# A crystal with a chosen ionisation energy among films that contain oxygen

Here is how I searched the 13 films that contain oxygen for one with an ionisation energy of 6.07 eV, to within 0.10 eV. Each ionisation energy was calculated separately with PBE in GPAW. The geometries come from an earlier relaxation with r2SCAN, not from these calculations. Each candidate's band gap was already available from earlier calculations, and the table below lists them.

```
candidate        crystal structure    film  band gap (eV)
SrBiIO2(100)                  Cmcm   8.8 Å            0.9
HfSnO4(100)                   C2/m  15.8 Å            1.8
Ta2O5(010)                    Cmmm  13.1 Å            0.8
YVO4(001)                   I4_1/a  11.1 Å            2.6
NaNO2(110)                    Imm2   9.1 Å            2.5
PbSbAsO6(11-20)               P312   7.8 Å            2.6
NaIO4(001)                  I4_1/a  14.7 Å            2.4
CdO(110)               zinc blende  10.8 Å            0.4
ScTaO4(100)                  I-4m2   5.9 Å            2.1
AlAgO2(010)                 Pna2_1   3.4 Å            1.6
TiO2(10-11)                 P6_222   3.9 Å            2.6
MgSb2O6(100)              P4_2/mnm   4.7 Å            1.9
TaNO(001)                   P2_1/c  10.3 Å            1.8
```

Earlier results for films that contain oxygen show that those with a larger band gap mostly have a higher ionisation energy, and I used this to guide the choice.

I started with PbSbAsO6(11-20), whose ionisation energy came out at 6.84 eV.

That is too high, so next I took a crystal with a smaller band gap: MgSb2O6(100), whose band gap is 1.9 eV. It gave 7.97 eV.

The rule of thumb failed for MgSb2O6(100), whose result lay further from the target, so the band gap alone does not settle it. The search continued from that point. Since the result was above the target, I moved to Ta2O5(010), with a smaller band gap of 0.8 eV, and got 5.59 eV.

The last two results, joined by a straight line, point to a band gap of about 1.0 eV. Among the remaining crystals SrBiIO2(100) is closest, with 0.9 eV, and it gave 5.43 eV.

SrBiIO2(100) did not behave as the rule of thumb suggested and moved the result away from the target. Evidently the band gap is not the whole story, and I kept going. To bring the value up, the next candidate needed a larger band gap, so I took AlAgO2(010) (1.6 eV), which gave 6.07 eV.

This is therefore the crystal the search was meant to find, reached after five runs.